Screening of crystals that contain oxygen by band gap

Among 12 crystals that contain oxygen, a crystal with a band gap of 3.06 eV is sought, within a tolerance of 0.10 eV. Each candidate is calculated in turn, with PBE+D3(BJ) in ABINIT 10.8.3. Structural relaxation was carried out separately, with PBEsol, before the present calculations. The following table gives the known mean atomic mass of each candidate.

| candidate | structure | mean atomic mass (u) |
|---|---|---|
| CaAlSnBO6 | R3 | 29 |
| AlGaIn2O6 | R3 | 42 |
| Ba2SeSO6 | Pm | 48 |
| RbO | Immm | 51 |
| SiGe3O8 | Cmmm | 31 |
| SnSiO4 | P6_3 | 35 |
| SiO2 | rutile | 20 |
| Al2O3 | R-3 | 20 |
| SiGeO4 | P6_3 | 27 |
| Li5BiO | F-43m | 37 |
| Li2Sn2O5 | Ccc2 | 37 |
| LaIO | P4/nmm | 94 |

Among crystals that contain oxygen, a higher mean atomic mass has in earlier results mostly gone with a smaller band gap, and the selection is made accordingly.

Starting with AlGaIn2O6, the result was 2.28 eV. The result falls short of the target. The next candidate is therefore SiGe3O8, whose mean atomic mass is lower at 31 u. Its result was 2.27 eV. The rule of thumb did not hold for SiGe3O8, whose result lies further from the target. The mean atomic mass alone is not decisive, so the search proceeds. As the value is too low, the search moved to a lower mean atomic mass, choosing SiO2 (20 u). The calculation gave 5.41 eV. The result exceeds the target. The next candidate is therefore CaAlSnBO6, whose mean atomic mass is higher at 29 u. Its result was 3.11 eV. This identifies the crystal in question, and no further candidates were examined.